A crystal with a chosen volume per atom among crystals of four elements

I looked for a crystal with a volume per atom of 24.8 Å³, within 0.7 Å³, among 12 crystals of four elements, working through them one at a time with PET-MAD-S 1.6 in UPET 0.3.1.

The table below lists the mean atomic mass of each candidate, which was already known.

| candidate | mean atomic mass (u) |
|---|---|
| AlGa2InAs4 (Pm) | 73 |
| Ga2Ag2SeS3 (C2) | 66 |
| Zr4HfCN4 (Imm2) | 61 |
| Zn3Hg3Te4Se2 (Cm) | 122 |
| Ga3In2As4P (R3m) | 77 |
| GaIn4Sb3P2 (Imm2) | 96 |
| Ca2Mg4AsN3 (Cm) | 29 |
| LiScN2F2 (P2_1/c) | 20 |
| CaAg2IN (P4/mmm) | 79 |
| AlGaIn4P6 (Pm) | 62 |
| AlInB2As4 (R3m) | 58 |
| In3TlAs3P (Amm2) | 101 |

In earlier results for crystals of four elements, the ones with a higher mean atomic mass mostly have a larger volume per atom too, so I picked candidates with that in mind.

The search began with Zn3Hg3Te4Se2, at 29.9 Å³. That is too high, so next I took a crystal with a lower mean atomic mass: GaIn4Sb3P2, whose mean atomic mass is 96 u. It gave 29.6 Å³. Since the result was above the target, I moved to AlGa2InAs4, with a lower mean atomic mass of 73 u, and got 24.2 Å³. That matches 24.8 Å³, so this crystal is the one the search was after.